Tuning the volume per atom of MgZn4S5 (R3m) by biaxial strain in the (0001) plane

Which biaxial strain in the (0001) plane gives MgZn4S5 (R3m) a volume per atom of 20.050 Å³ within 0.040 Å³? Calculations with LDA in VASP 6.6.1 answer this. The accessible settings are limited to 0, +1, +2 and +3 %.

We start at 0 % and obtain 19.272 Å³. The search moves to +1 %, because the value is too low and stretching a crystal usually gives it more volume. The result there is 19.523 Å³.

A straight line through the last two results puts the target near +3.1 %. We run the nearest available setting, +3 %, and get 20.039 Å³. That matches the target of 20.050 Å³ within the tolerance, and the search stops here.